Finding the pressure that gives Sb2Te2S (R3m) a chosen mean nearest-neighbour distance

We want the mean nearest-neighbour distance of Sb2Te2S (R3m) at 2.9178 Å, within 0.0030 Å. Calculations with PBE+D3 in CP2K tell us which pressure achieves this. We restrict the search to 0, 1.5, 3 and 6 GPa, since these are the only settings at which a run is possible.

Our first setting is 0 GPa. It gives 2.9347 Å. So far the result is too high. We know that pressure usually brings the atoms closer together. This points us to 3 GPa, and the run there gives 2.9010 Å.

A linear estimate from the last two runs points to about 1.5 GPa. We run at 1.5 GPa, the closest setting we have, and get 2.9173 Å. With this value inside the tolerance, the search is complete after three runs.